Suppose we need a density of 2.77 g/cm³, within 0.40 g/cm³, and have 10 crystals of two elements to choose from. Using PBE+D3 in ABINIT, we calculate the density of one candidate after another.

Each candidate's mean atomic mass is already available:

| candidate | mean atomic mass (u) |
|---|---|
| NbRh (P4/mmm) | 97.91 |
| PtMo (WC type) | 145.52 |
| TiB2 (P6/mmm) | 23.16 |
| PdTe2 (CdI2 type) | 120.54 |
| TiRh (P4/mmm) | 75.39 |
| TiAs (NiAs type) | 61.39 |
| MgB2 (P6/mmm) | 15.31 |
| SnO (P4/nmm) | 67.35 |
| TaRu (P4/mmm) | 141.01 |
| TiAu (WC type) | 122.42 |

Among crystals of two elements, a higher mean atomic mass mostly goes with a higher density, according to earlier results. This helps us choose.

The calculation for TiAs, the first candidate, gives 5.90 g/cm³. To come down, we choose TiB2, whose mean atomic mass is lower, at 23.16 u. Its result is 4.59 g/cm³. Since the value is too high, the next candidate has a lower mean atomic mass: MgB2 with 15.31 u, giving 2.71 g/cm³. That matches 2.77 g/cm³ closely enough, and we have found our crystal.